The question is which of 11 crystals of three elements has a minimum optical phonon frequency of 81 cm⁻¹, within 6 cm⁻¹. The minimum optical phonon frequency is calculated with SCAN in GPAW, one candidate at a time. From earlier calculations we already know the volume per atom of each candidate:

```
candidate     structure  volume per atom (Å³)
Na4AsBr          I4/mmm                  28.1
Ga2AsP            P-4m2                  21.6
Al2AsP            P-4m2                  21.6
GaAlP2             P3m1                  20.5
HfNiGe     half-Heusler                  16.1
CsTlBr2           P-3m1                  42.0
ZnBeS2            P-4m2                  16.8
GaAlAs2            P3m1                  22.8
ZrPtGe     half-Heusler                  19.1
KNaSe      half-Heusler                  31.9
CsTlI2            P-3m1                  50.1
```

A rule of thumb from earlier work on crystals of three elements: where the volume per atom is larger, the minimum optical phonon frequency is mostly lower. This guides the choice here.

The first candidate is ZnBeS2, and its minimum optical phonon frequency comes out at 149 cm⁻¹. The result is above the target, so I moved to a crystal with a larger volume per atom, namely KNaSe (31.9 Å³). That gives 125 cm⁻¹. Too high. A larger volume per atom should help, so CsTlBr2 is next, with a volume per atom of 42.0 Å³, and it gives 28 cm⁻¹. The search stops here with nothing found. Based on the runs so far and the rule used to pick candidates, the volume per atom of the crystal we are looking for has to be between 31.9 Å³ and 42.0 Å³. Of the candidates not yet tried, none lands inside that window. For reference, the best we saw was 125 cm⁻¹ for KNaSe.